### Search among crystals that contain zinc for a target effective electron mass

The task is to find which of 14 crystals that contain zinc has an effective electron mass of 0.36 mₑ, within 0.01 mₑ. The effective electron mass is calculated for one candidate at a time with r2SCAN in GPAW. Values of band gap for each candidate, from earlier calculations, are listed below.

| candidate | band gap (eV) |
|---|---|
| ZnBe5Cd3Hg3S12 (P31m) | 1.24 |
| Zn4TeSeS2 (Cm) | 1.48 |
| ZnCd5Se3S3 (P3m1) | 1.14 |
| Zn2Cd2TeSe2S (Pmm2) | 1.11 |
| Zn7HgTe8 (Pm) | 1.32 |
| CaZn6CdS8 (P-42m) | 2.46 |
| Li6ZnS4 (P6_3mc) | 3.50 |
| HfZn4SiO8 (I-4) | 3.04 |
| Zn2AlAgS4 (I-42m) | 2.43 |
| Zn3SnSe2S2 (Cmm2) | 0.68 |
| Zn3Cd2SeS4 (Cm) | 1.84 |
| Cs3ZnBr5 (I4/mcm) | 4.38 |
| Na2ZnSiO4 (Pc) | 3.89 |
| ZnS (P6_3mc) | 2.75 |

Earlier results show that effective electron masses of crystals that contain zinc mostly rise with their band gaps. The choice of candidates follows this.

For CaZn6CdS8, the first candidate, the calculated effective electron mass is 0.20 mₑ. Too low. Moving to a larger band gap, the next run is Na2ZnSiO4 (band gap 3.89 eV), with a result of 0.43 mₑ. The linear estimate is a band gap of about 3.45 eV. Among the candidates not yet calculated, Li6ZnS4 is closest with 3.50 eV. It gives 0.37 mₑ. This crystal is the one sought, and the search ends.